The aim is to find, among 9 crystals of space group P2/m, one with a formation energy of -0.61 eV/atom, within 0.06 eV/atom. Candidates are calculated one by one with r2SCAN in VASP.

Previously calculated volume per atom for each candidate:

```
candidate   volume per atom (Å³)
GaInCu2O4                  12.33
Al7Co5Pt2                  12.27
Zr2HfTiN4                  11.34
CaZn2N2                    13.50
Y6ScAlN8                   13.49
ZrHfTi2N4                  10.77
Hf2VC3                     11.32
HfWTe2Se2                  26.41
Al8CoNi4Cu                 13.02
```

Among crystals of space group P2/m, a larger volume per atom mostly goes with a higher formation energy, according to earlier results. The search uses this. The first candidate is Al7Co5Pt2, with a calculated formation energy of -0.71 eV/atom. Too low. The next choice is Al8CoNi4Cu, whose volume per atom is larger at 13.02 Å³. It yields -0.56 eV/atom. This crystal meets the criterion, so no further candidates are checked.